**Exercise: screening crystals that contain cadmium for a chosen Fermi velocity**

Using LDA in GPAW, I calculate the Fermi velocity of 10 crystals that contain cadmium one by one until one comes to 11.091 ×10⁵ m/s, within 0.400 ×10⁵ m/s. For the structures themselves I relied on a prior relaxation with PBEsol.

For each candidate I already have the mean atomic mass, shown in the table below.

```
candidate,mean atomic mass (u)
CdFeO2 (P4/mmm),50
CdAg2Sn (Heusler),112
Zr2Cd (I4/mmm),98
MnCdFePb (P4mm),108
NaCdO2 (R-3m),42
Cd3Au (Cu3Au type),134
Li2TlCd (F-43m),83
NaCdO2 (P4/mmm),42
MnCd2 (P4/mmm),93
Al2Cd (Immm),55
```

To pick candidates, I rely on what earlier results show for crystals that contain cadmium: those with a higher mean atomic mass mostly have a higher Fermi velocity.

1. The first candidate is MnCdFePb, and its Fermi velocity comes out as 2.560 ×10⁵ m/s.
2. This is too low, so I take a crystal with a higher mean atomic mass next: Cd3Au, whose mean atomic mass is 134 u. It gives 12.273 ×10⁵ m/s.
3. This is too high, so I take a crystal with a lower mean atomic mass next: CdAg2Sn, whose mean atomic mass is 112 u. It gives 10.970 ×10⁵ m/s.

That fits 11.091 ×10⁵ m/s within the tolerance, and the search ends after three runs.